### Finding a crystal with a given maximum zone-centre phonon frequency without LO shift among crystals of space group P6/mmm

Goal: among 12 crystals of space group P6/mmm, find one whose maximum zone-centre phonon frequency without LO shift is 1111.22 cm⁻¹ within 30.00 cm⁻¹. Method: PET-MAD-S 1.6 calculations in UPET, one candidate after another. The table below lists the mean nearest-neighbour distance for each candidate. These values come from earlier calculations.

```
candidate  mean nearest-neighbour distance (Å)
YB2                                       2.18
ThZn2                                     2.83
ScB2                                      2.05
Li4CuAsF3                                 1.99
LuRu3Si2                                  2.53
WO3                                       1.90
BaSb2                                     3.26
RbC8                                      1.62
WS3                                       2.33
TiB2                                      1.96
LaB2                                      2.23
LuB2                                      2.11
```

Earlier results for crystals of space group P6/mmm show that those with a larger mean nearest-neighbour distance mostly have a lower maximum zone-centre phonon frequency without LO shift. This rule guides the choice of the next candidate.

1. Starting with LuB2, we obtain 631.43 cm⁻¹.
2. This is too low, so the next candidate should have a smaller mean nearest-neighbour distance. We take RbC8, whose mean nearest-neighbour distance is 1.62 Å. It gives 1104.02 cm⁻¹.

This result is within the tolerance, so this is the crystal being sought.